# Finding the pressure that gives RbZr2InO6 (I-42m) the wanted volume per atom

This entry tracks the search for the pressure that brings the volume per atom of RbZr2InO6 (I-42m) to 13.17 Å³, within 0.03 Å³, using PBE calculations in Quantum ESPRESSO 7.5. Runs exist for 0, 2, 4 and 6 GPa and for no other settings.

We start at 0 GPa, which gives 13.69 Å³. So far the result is too high. We know that pressure lowers the volume per atom, so the search moves to 4 GPa. That run gives 13.34 Å³. A linear estimate from the last two runs points to about 5.9 GPa. We use 6 GPa, the closest setting available, and get 13.18 Å³. That result is within the tolerance, which ends the search.